Target: a mean nearest-neighbour distance of 3.0793 Å for SrLiSn (P6_3/mmc), to within 0.0010 Å. Variable: share of Sn replaced by Al. Calculations: PBEsol, SIESTA 5.4.2. Calculations are available only at 0, 25, 50, 75 and 100 %.

The search begins at 50 % with a result of 3.0768 Å. Below target, direction unknown. A second run at 25 % gives 3.0828 Å. No available setting reaches 3.0793 Å within the tolerance. The two results that enclose it come from the neighbouring settings 25 % and 50 %. 50 % is the closer one, with 3.0768 Å. Linear interpolation places the target at about 40 %.